A search is made among 11 crystals of space group R3m for a minimum direct gap of 1.5 eV, within 0.2 eV. One candidate at a time is calculated, with r2SCAN0 in VASP 6.6.1. Prior to these calculations, all structures had been relaxed with PBE. Known in advance for all candidates is the mean atomic mass, given in the following table.

| candidate | mean atomic mass (u) |
|---|---|
| ZnHgSeS | 94.3 |
| ZrTiPb2O6 | 64.9 |
| TiSnPb2O6 | 67.7 |
| Zn3CdO4 | 46.6 |
| BaTiO3 | 46.6 |
| Si7Ge3 | 41.4 |
| Cu3TeS3Cl | 56.2 |
| HgZnTe2 | 130.3 |
| SrTiO3 | 36.7 |
| Zn3CdTe4 | 102.4 |
| CaTiO3 | 27.2 |

The choice was guided by earlier results for crystals of space group R3m: where the mean atomic mass is higher, the minimum direct gap is mostly smaller.

The first candidate is Si7Ge3, with a minimum direct gap of 2.4 eV. To bring the result down, Cu3TeS3Cl is calculated next, with a higher mean atomic mass of 56.2 u. It gives 2.8 eV. The result for Cu3TeS3Cl moved away from the target, against the rule of thumb. So the mean atomic mass is not all that counts. The search continues. Since the last value exceeds the target, a candidate with a higher mean atomic mass is chosen. ZnHgSeS (94.3 u) gives 1.5 eV. With this, a crystal matching the target of 1.5 eV is identified. The search ends here.